# Screening crystals of three elements to match a target formation energy

Which of 13 crystals of three elements had a formation energy of −1.1004 eV/atom, within 0.1000 eV/atom? To find out, we calculated the formation energy of one candidate at a time, using optB88-vdW in SIESTA.

For each candidate, the mean nearest-neighbour distance was available from earlier calculations, and we gathered these values into the table below.

```
candidate,mean nearest-neighbour distance (Å)
NiPtGe (Pmn2_1),2.41
In7Sb3P4 (R3m),2.67
Na5In3O4 (I4/mmm),2.31
Cd2AsCl (R3m),2.63
HfTiO4 (P2/c),1.96
HfMnB (P-62m),2.36
SrHfO3 (cubic perovskite),2.24
LiH2N (P4_2/ncm),1.32
TiTeSe (P-6m2),2.71
NbAlW2 (Heusler),2.77
TaMoN2 (Imm2),2.19
PtReTe4 (P2/m),2.73
CrPI (P-6m2),2.58
```

Among crystals of three elements, a larger mean nearest-neighbour distance had mostly gone together with a higher formation energy in earlier results. This pattern helped us decide which candidate to try. As the first candidate we took NbAlW2. The result was 0.1384 eV/atom. The last value was too high, so we looked for a smaller mean nearest-neighbour distance. With 2.36 Å, HfMnB fit, and it gave −0.5737 eV/atom. The last two results defined a straight line, which met the target at a mean nearest-neighbour distance of about 2.06 Å. We chose HfTiO4 (1.96 Å) as the closest match and obtained −3.6126 eV/atom. A straight line through the last two results put the target at a mean nearest-neighbour distance of about 2.29 Å. Of the candidates left, Na5In3O4 came nearest (2.31 Å), and it gave −1.1749 eV/atom. Its result fell within the tolerance of the target, and we ended the search after four runs.